## Screening crystals of space group Pm-3m for a specified minimum direct gap

Sought: one of 14 crystals of space group Pm-3m with a minimum direct gap of 4.937 eV, within 0.200 eV. Candidates are calculated one at a time with G0W0@PBE in VASP. Before these calculations, each structure was relaxed with PBEsol.

Known mean atomic mass of the candidates:

```
candidate  mean atomic mass (u)
Sr3SbN                       80
K3AuO                        66
Ca3AsI3                      82
Mg3PCl3                      30
Sr3SbCl3                     70
GaAl3N4                      26
Sr3PCl3                      57
Mg3TeC                       43
Mg3SbH3                      28
Sr3BiN                       97
Mg3NF3                       21
Mg3PH3                       15
Ca3PN                        33
ScAl3N4                      23
```

The choice is guided by earlier results for crystals of space group Pm-3m: a higher mean atomic mass usually comes with a smaller minimum direct gap.

First candidate: Sr3BiN. Its minimum direct gap comes out as 0.536 eV. The result lies below the target, so Mg3SbH3 is tried next, as its mean atomic mass is lower (28 u). It gives 2.546 eV. The value lies below the target, so Mg3NF3 is chosen for its lower mean atomic mass, 21 u. It yields 6.434 eV. Drawing a straight line through the two most recent results points to a mean atomic mass of roughly 24 u. Among the candidates left, ScAl3N4 lies closest, at 23 u, and its calculation returned 3.549 eV. No candidate was found for the target of 4.937 eV. The expected mean atomic mass lies between 21 u and 23 u, as set by the results and the search rule, and no untried candidate has a value there. ScAl3N4 came closest, with 3.549 eV.